We are looking for a surface energy of 3.163 J/m², within 0.100 J/m², among 16 films with (100) faces. The surface energy is calculated for one crystal at a time, with PBEsol in VASP.

For each candidate, the mean nearest-neighbour distance is known from earlier calculations and is shown in the table.

| candidate | crystal structure | film | mean nearest-neighbour distance (Å) |
|---|---|---|---|
| CaNi2Si2(100) | I4/mmm | 3.9 Å | 2.3543 |
| ZrHfO4(100) | P2_1 | 15.1 Å | 2.0586 |
| NiPdGe2(100) | Pmn2_1 | 5.3 Å | 2.3538 |
| BiSbSe3(100) | Pnma | 17.4 Å | 2.7171 |
| GaIn2P3(100) | I-4m2 | 10.1 Å | 2.4415 |
| TiTaCo2Si2(100) | Pmn2_1 | 7.3 Å | 2.3282 |
| Ni3Pd2(100) | C2/m | 3.7 Å | 2.4651 |
| TeSe(100) | C2 | 16.7 Å | 2.5997 |
| GaNi2Sb(100) | Pmn2_1 | 5.5 Å | 2.3987 |
| FeCoNi(100) | I4mm | 4.9 Å | 2.3417 |
| NbAs2(100) | C2/m | 12.2 Å | 2.6108 |
| SnSiO4(100) | P-42_1m | 8.9 Å | 1.7687 |
| RuB2(100) | Pmmn | 4.3 Å | 1.8611 |
| CoP(100) | Pnma | 7.5 Å | 2.1789 |
| LaPd2Sb2(100) | P4/nmm | 9.3 Å | 2.7145 |
| Al3Sb2P(100) | Imm2 | 6.3 Å | 2.4588 |

This trend holds for films with (100) faces in earlier results: a larger mean nearest-neighbour distance mostly comes with a lower surface energy. It helps us decide which candidate to try.

As a first try we take Ni3Pd2(100). The calculated surface energy is 2.226 J/m². This is too low, so a crystal with a smaller mean nearest-neighbour distance is chosen next: CoP(100), with a mean nearest-neighbour distance of 2.1789 Å. It gives 2.406 J/m². Being below the target, the result points to a smaller mean nearest-neighbour distance. For RuB2(100) (mean nearest-neighbour distance 1.8611 Å), the calculation gave 3.092 J/m². That matches the target of 3.163 J/m², so the search ends with this crystal.